# Matching a target density within a set of crystals that contain tellurium

Search among 11 crystals that contain tellurium for a density of 5.465 g/cm³, within 0.200 g/cm³. Method: PBEsol in GPAW, one candidate per run.

The table lists the mean atomic mass of each candidate, known beforehand.

| candidate | structure | mean atomic mass (u) |
|---|---|---|
| Hg2TeSe | R-3m | 151.94 |
| Al3GaTe2S4 | Cm | 53.41 |
| Zr5Te4 | I4/m | 107.39 |
| Sn4Te3S5 | Cm | 84.83 |
| Sn4TeSeS2 | Pmmm | 93.19 |
| LuTe | WC type | 151.28 |
| TiPbTeO2 | P4mm | 82.93 |
| MgHg3Te4 | I-42m | 142.06 |
| ZnCdTeSe | P-4m2 | 96.09 |
| Mg2Cd2Te3Se | Cm | 91.90 |
| Zn4TeSe2S | Pmm2 | 72.39 |

For crystals that contain tellurium, earlier results indicate that mean atomic masses and densities mostly rise together. Candidates are chosen accordingly.

Candidate 1, Al3GaTe2S4: density 3.547 g/cm³. Below target. Sn4Te3S5, whose mean atomic mass is higher at 84.83 u, gives 5.402 g/cm³. This crystal matches the target of 5.465 g/cm³. The search ends after two runs.